Question: what biaxial strain in the (0001) plane gives Cd2AsCl (P3m1) a strain normal to the plane of -1.136 %, within 0.300 %? Runs at several settings with PW91 in VASP 6.6.1 answer it. Possible runs are restricted to the settings -2.4, -1.2, +1.2 and +2.4 %.

The first run, at -2.4 %, gives 2.504 %. The value so far is too high. Since a crystal that is stretched in a plane usually gets thinner across it, the next setting should lie on the side that corrects this, so the next run uses -1.2 %. It gives 1.277 %. Drawing a straight line through the last two points puts the target near +1.2 %. We run at +1.2 %, the closest setting, and get -1.260 %. That is close enough to the target -1.136 %, and the search ends after three runs.